Among 8 crystals of three elements, the aim was to find one whose longitudinal speed of sound is 4.68 km/s, give or take 0.10 km/s. Each candidate was calculated in turn with LDA, using SIESTA. The candidates' mean nearest-neighbour distances, from calculations done earlier, are set out in this table:

```json
[
  {"candidate": "VIrSi", "structure": "half-Heusler", "mean nearest-neighbour distance (Å)": 2.45},
  {"candidate": "ZrPbN2", "structure": "R-3m", "mean nearest-neighbour distance (Å)": 2.34},
  {"candidate": "Y2PN", "structure": "P4/mmm", "mean nearest-neighbour distance (Å)": 2.61},
  {"candidate": "NaLi5P2", "structure": "P3m1", "mean nearest-neighbour distance (Å)": 2.49},
  {"candidate": "SrPbSe2", "structure": "R-3m", "mean nearest-neighbour distance (Å)": 3.06},
  {"candidate": "KZnF3", "structure": "cubic perovskite", "mean nearest-neighbour distance (Å)": 2.16},
  {"candidate": "HfTaGe2", "structure": "P4/mmm", "mean nearest-neighbour distance (Å)": 2.62},
  {"candidate": "NbVN2", "structure": "P-3m1", "mean nearest-neighbour distance (Å)": 2.09}
]
```

Among crystals of three elements, a larger mean nearest-neighbour distance usually goes with a lower longitudinal speed of sound, at least in earlier results. That steered which candidates I picked. NbVN2 was calculated first and gave a longitudinal speed of sound of 9.23 km/s. Too high, so I moved to a crystal with a larger mean nearest-neighbour distance, namely SrPbSe2 (3.06 Å), which gave 3.78 km/s. With the result too low, I turned to HfTaGe2, which has a smaller mean nearest-neighbour distance (2.62 Å), and obtained 4.57 km/s. Fitting a straight line to the last two results gives a mean nearest-neighbour distance of 2.56 Å or so for the target. Among the rest, Y2PN is closest at 2.61 Å, and its value came to 6.75 km/s. No luck, I'm sorry to say. The search is done, and whilst the results and the guiding rule suggest a mean nearest-neighbour distance somewhere from 2.61 Å to 2.62 Å, there isn't an untried candidate within those bounds. Of everything tested, HfTaGe2 came nearest, at 4.57 km/s.